**Which of the crystals of space group P-1 has the wanted volume per atom**

Question: which of 8 crystals of space group P-1 has a volume per atom of 22.5 Å³, within 0.3 Å³? We calculate the volume per atom with PBE in the unnamed code, one candidate at a time. The mean atomic mass of every candidate is already known:

| candidate | mean atomic mass (u) |
|---|---|
| Al2H | 18.32 |
| YPtC2N2 | 56.00 |
| WCl4F2 | 51.95 |
| WS2 | 82.65 |
| Al | 26.98 |
| H6C3NO | 6.55 |
| Hg3H | 150.69 |
| Ga | 69.72 |

The choice is guided by earlier results for crystals of space group P-1, in which a higher mean atomic mass mostly meant a larger volume per atom.

Starting with Al, we get a volume per atom of 16.5 Å³.

Too low. So next a crystal with a higher mean atomic mass: Ga, whose mean atomic mass is 69.72 u. It gives 19.1 Å³.

The value falls short. A higher mean atomic mass should help, so WS2, at 82.65 u. It gives 22.4 Å³.

That matches the target of 22.5 Å³, so this crystal is the one, found after three runs.